### Biaxial strain in the (001) plane as a route to a target volume per atom in TiSiC2 (Cm)

For TiSiC2 (Cm), we seek the biaxial strain in the (001) plane at which the volume per atom comes to 12.076 Å³ within 0.020 Å³, using PBE calculations in the unnamed plane-wave code. Calculations are available only at -1.6, -0.8, 0, +0.8 and +1.6 %, so the answer must be chosen from these settings.

At 0 %, the starting point, the result is 11.832 Å³. The value so far is too low. Since stretching a crystal usually gives it more volume, the next run uses +1.6 %, which gives 12.070 Å³. With this result inside the tolerance, the search stops.